The question was which biaxial strain in the (0001) plane brings the volume per atom of Mg4Zn3O7 (R-3m) to 9.73 Å³, give or take 0.03 Å³. I answered it with MACE-MPA-0 runs in MACE 0.3.16. We can only run it at -1.2, 0, +1.2 and +2.4 %.

The first run, at 0 %, gave 9.89 Å³. We are too high at this point. It is known that stretching a crystal usually gives it more volume. That points to −1.2 %, which gives 9.72 Å³. This lies within the tolerance of the target. The search took two runs.